# Picking a crystal from films with (110) faces by its ionisation energy

Among 13 films with (110) faces, the search looks for one whose ionisation energy comes to 7.22 eV, give or take 0.08 eV, calculating candidates one by one with MS2 in GPAW 26.7.0. Before these calculations, the crystal structures had been relaxed with a different method, PBEsol. Each candidate's band gap has been calculated before, and those values are collected below.

| candidate | crystal structure | film | band gap (eV) |
|---|---|---|---|
| Ga5B2N7(110) | – | 11 Å, B at the surface | 1.527 |
| Cs2SiF6(110) | Fm-3m | 6.3 Å | 7.001 |
| InAs(110) | zinc blende | 12.9 Å | 0.805 |
| CsCl(110) | rock salt | 12.2 Å | 4.812 |
| CsLi2Cl3(110) | Cmcm | 21.9 Å | 6.112 |
| LiAgCl2(110) | P4/mmm | 5.3 Å | 2.049 |
| InN(110) | – | 11 Å, In at the surface | 0.480 |
| GaN(110) | zinc blende | 9.5 Å | 1.785 |
| Ga2AsP(110) | – | 8 Å, P at the surface | 1.294 |
| ZnCdTe2(110) | I-42d | 11.1 Å | 1.742 |
| AlIn2N3(110) | – | 11 Å, Al at the surface | 0.459 |
| GaCuSe2(110) | I-42d | 4.0 Å | 2.075 |
| In2BN3(110) | – | 11 Å, B at the surface | 0.281 |

For films with (110) faces, previous calculations show that those with a larger band gap usually also have a higher ionisation energy, and the search makes use of this trend.

First in line is Ga5B2N7(110), with a calculated ionisation energy of 6.36 eV. Being too low, the result points towards a larger band gap, so CsCl(110) is tried next. Its band gap is 4.812 eV, and it yields 5.68 eV. With CsCl(110), the value went the wrong way, which shows that the band gap is not the only thing that matters. Even so, the search carries on. Being too low, the result points towards a larger band gap, so Cs2SiF6(110) is tried next. Its band gap is 7.001 eV, and it yields 8.05 eV. On a linear estimate from the last two results, the target lies at a band gap near 6.234 eV. CsLi2Cl3(110), with 6.112 eV, is the closest of the remaining crystals and gives 7.19 eV. That falls inside the tolerance, so this is the crystal the search set out to find.